We searched 13 crystals of space group R3 for a crystal whose mean nearest-neighbour distance equals 1.9335 Å to within 0.0100 Å, calculating one candidate at a time with SevenNet-0 in SevenNet 0.13.0.

For all candidates, the mean atomic mass had been determined previously. The values are listed below.

| candidate | mean atomic mass (u) |
|---|---|
| Li7TiO6 | 14 |
| Na2Li2Ta3NbO12 | 44 |
| La2ScInO6 | 53 |
| Hf2FeNiO6 | 57 |
| ScAl2SbO6 | 32 |
| CaZn5O6 | 39 |
| Li7ZrO6 | 17 |
| Co3RuSi4 | 49 |
| LaYScSbO6 | 49 |
| Sc3AlO6 | 26 |
| AlGaIn2O6 | 42 |
| NiSnBi2O6 | 69 |
| NaTa2Ag3Sb2O12 | 57 |

For crystals of space group R3, previous results indicated that a higher mean atomic mass was mostly accompanied by a larger mean nearest-neighbour distance. This trend was used to choose the next candidate.

The first candidate was Sc3AlO6, for which the mean nearest-neighbour distance came out as 1.9927 Å. The value was above the target. A crystal with a lower mean atomic mass, Li7ZrO6 at 17 u, was calculated next and yielded 1.9593 Å. Since the value exceeded the target, the next candidate had a lower mean atomic mass. This was Li7TiO6 (14 u), which gave 1.9375 Å. This matched the target of 1.9335 Å within the tolerance, so this crystal was the one being looked for.